Among 10 crystals of space group R-3m, which one reaches a density of 4.7 g/cm³, within 0.2 g/cm³? Candidates are calculated one by one with PET-OMat-S in UPET. Below is the mean atomic mass of each candidate, which is known in advance.

```
candidate  mean atomic mass (u)
Fe2CoNi                   57.33
Mo2SiC                    58.00
In2Co3Te2                 94.52
HfTaSi2                  103.90
ZrTaGe2                  104.36
HfSnS4                    70.91
Li6ScPb                   36.72
YSc6N7                    32.62
YGa4N5                    43.78
CdCN2                     38.11
```

The choice is guided by a trend seen in earlier results for crystals of space group R-3m: a higher mean atomic mass mostly goes with a higher density.

First up is Fe2CoNi, which gives 8.5 g/cm³. Too high. Moving to a lower mean atomic mass, the next candidate is YSc6N7 at 32.62 u, giving 4.5 g/cm³. This crystal matches 4.7 g/cm³ within tolerance, which ends the search.